To find the share of Se replaced by S at which the band gap of BiSbTeSe2 (R3m) comes to 0.75 eV (within 0.01 eV), I ran PBE+D3(BJ) calculations in GPAW 26.7.0 with local orbitals. Keep in mind that calculations could only be done for 0, 25, 50, 75 and 100 %.

A first run at 0 % yields 0.39 eV. With the first run at the end of the range already too low, the search could only move one way. Running 25 % gave 0.57 eV. From a linear estimate through the last two runs, the target should be near 50 %. The closest available setting, 50 %, gives 0.73 eV. Still short of the target after a step the right way, so the run goes on to 75 %. It gives 0.75 eV. With that, the target is met within tolerance and no further runs are needed.